**Finding the strain along [0001] under uniaxial stress at which HfNbCrN3 (P3m1) has the desired maximum atomic spin moment**

At what strain along [0001] under uniaxial stress does the maximum atomic spin moment of HfNbCrN3 (P3m1) reach 2.244 μB, within 0.006 μB? This is determined by calculations with PBE in SIESTA 5.4.2. Structural relaxation had been carried out earlier with PBEsol, not with the method of these calculations. The available settings are limited to -1, 0, +1 and +2 %, and no runs can be made at other values.

The first run, at 0 %, gives 2.286 μB.

Since the result lies above the target and the direction is not yet known, a second run is made at +2 %, giving 2.363 μB.

From a straight line through the last two points, about -1.1 % is expected to meet the target. The nearest setting is -1 %, and it gives 2.241 μB.

This value meets the tolerance, and no further runs are needed.